Screening of crystals of space group R3m for a wanted volume per atom

The search concerns 10 crystals of space group R3m, of which one with a volume per atom of 24.184 Å³ (within 0.300 Å³) is wanted. Each volume per atom is calculated separately with HSE06 in the unnamed plane-wave code. For every candidate, the mean atomic mass is already available, as listed below.

| candidate | mean atomic mass (u) |
|---|---|
| Bi7Sb | 198.08 |
| ZnS | 48.72 |
| Sn4TeSeS6 | 72.81 |
| CuGePS | 49.80 |
| CdO | 64.20 |
| In2Au2PdSb | 141.96 |
| ZnGaAsS | 60.52 |
| Ga5Sb3P2 | 77.58 |
| AlGa3Cd4As4S4 | 69.61 |
| ZnInPTe | 84.69 |

Among crystals of space group R3m, a larger volume per atom is mostly seen where the mean atomic mass is higher, according to earlier results. This guides the selection.

1. For ZnS, taken first, the volume per atom is found to be 19.973 Å³.
2. The result falls short of the target, and a candidate with a higher mean atomic mass is therefore chosen, namely ZnInPTe (84.69 u). It yields 27.247 Å³.
3. From a linear estimate through the last two results, the target corresponds to a mean atomic mass of about 69.54 u. The closest remaining candidate is AlGa3Cd4As4S4, with 69.61 u, which yields 24.044 Å³.

The target is met by this crystal, so no further candidates are examined.